The task is to find the biaxial strain in the (10-10) plane at which the mean nearest-neighbour distance of MoP (WC type) reaches 2.415 Å, within 0.002 Å, using vdW-DF-cx calculations in SIESTA. Runs are possible at -3, -2, -1 and 0 % only, so the answer has to be one of these settings.

With the setting at 0 %, the first result is 2.455 Å. With the value too high, the choice of the next setting follows from the fact that stretching a crystal usually moves its atoms apart. It is -2 %, with a result of 2.428 Å.

From a linear estimate through the last two runs, the target lies near -3.0 %, so the next run is at -3 %, the closest setting available. It gives 2.416 Å. That result lies close enough to 2.415 Å, so no further run is needed.